**The pressure at which SiC (zinc blende) reaches a chosen volume per atom**

The aim of this search is to find the pressure at which the volume per atom of SiC (zinc blende) reaches 10.403 Å³, within 0.010 Å³. The question is answered with SevenNet-l3i5 calculations in SevenNet. For this question, the available settings are 0, 2, 4 and 6 GPa. Runs at any setting in between cannot be made.

The initial run is made at 0 GPa and gives 10.504 Å³.

So far the value is too high. Since pressure lowers the volume per atom, the next setting should lie on the side that corrects this, and 2 GPa was chosen. It gave 10.400 Å³. The value now agrees with the target of 10.403 Å³ within the tolerance, and the search is complete after two runs.